Which crystal fits? A target mean nearest-neighbour distance among crystals of space group Pmc2_1

There are 9 crystals of space group Pmc2_1 to choose from. We look for one with a mean nearest-neighbour distance of 1.911 Å, within 0.030 Å. The mean nearest-neighbour distance is calculated with PET-MAD-S 1.6 in UPET, one candidate at a time. For all candidates, the mean atomic mass is known in advance. It is listed below.

| candidate | mean atomic mass (u) |
|---|---|
| GaAlP2 | 40 |
| GaAlAs2 | 62 |
| ScGaN2 | 36 |
| ZrSiC2 | 36 |
| Mg2SeS | 40 |
| Hg2TeSe | 152 |
| GaAlN2 | 31 |
| Hg2SeS | 128 |
| K2SrCdSb2 | 87 |

Earlier data on crystals of space group Pmc2_1 help here. In these, the mean nearest-neighbour distance is mostly larger where the mean atomic mass is higher. This tells us which candidate to try.

We start with ZrSiC2. The result is 1.958 Å.

We are above the target. Next is GaAlN2, with a lower mean atomic mass of 31 u. Its result is 1.903 Å.

This is the crystal we were looking for. The search stops here.